We have 13 crystals with the rock-salt structure. We want one with a maximum atomic spin moment of 5.67 μB, give or take 0.20 μB. Each candidate is calculated separately with WC in FLEUR MaX-R8.1. The structures were relaxed beforehand. That was done with PBEsol.

First, the known values. Earlier calculations give each candidate's density of states near the Fermi level, as listed here.

```
candidate,DOS within 0.2 eV of the Fermi level (states/eV per atom)
MnO,0.53
GdS,0.77
CrC,1.09
FeTe,2.26
EuO,1.40
HoBi,8.93
FeO,0.64
ErAs,8.03
PrAs,6.16
SmS,3.88
EuSe,1.72
GdP,0.11
GdN,0.06
```

Here is a rule of thumb for crystals with the rock-salt structure. When the density of states near the Fermi level is higher, the maximum atomic spin moment is mostly smaller. Earlier results support this, and we use it to choose.

Take GdN first. It gives 6.95 μB. Too high. We move to EuSe, whose density of states near the Fermi level is higher at 1.72 states/eV per atom. That gives 6.72 μB. The value is above the target. Next comes a crystal with a higher density of states near the Fermi level: SmS, at 3.88 states/eV per atom. Its result is 5.63 μB. This is close enough to 5.67 μB. So this crystal is the one we wanted.